**Adjusting biaxial strain in the (0001) plane to obtain a given volume per atom for MgGeN2 (R3m)**

At which biaxial strain in the (0001) plane does the volume per atom of MgGeN2 (R3m) reach 11.90 Å³, within 0.04 Å³? Calculations with PBE in VASP are used to answer this. Calculations are available at -2, -1, 0, +1 and +2 % and at no other settings.

We begin at 0 %, where the calculation yields 12.31 Å³. So far the result is too high. It is known that stretching a crystal usually gives it more volume, and this points the search toward -2 %. The value there is 11.91 Å³. With this result inside the tolerance, the search stops here, having taken two runs.